Search over pressure for a chosen mean nearest-neighbour distance of Ag3Au3Sb2 (R3m)

This section looks for the pressure that gives Ag3Au3Sb2 (R3m) a mean nearest-neighbour distance of 2.824 Å, within 0.005 Å. All runs use PET-OMat-S in UPET 0.3.1. Calculations are available only at 0, 4, 8 and 16 GPa.

At 0 GPa, the first run gives 2.921 Å. A result that is too high calls for a change of setting. The change is chosen because pressure usually brings the atoms closer together. 4 GPa is taken next. It yields 2.895 Å. A linear estimate gives about 14.9 GPa. The run is made at 16 GPa, as close as the settings allow. The result is 2.823 Å. The result matches the target of 2.824 Å within the tolerance. No further run is needed.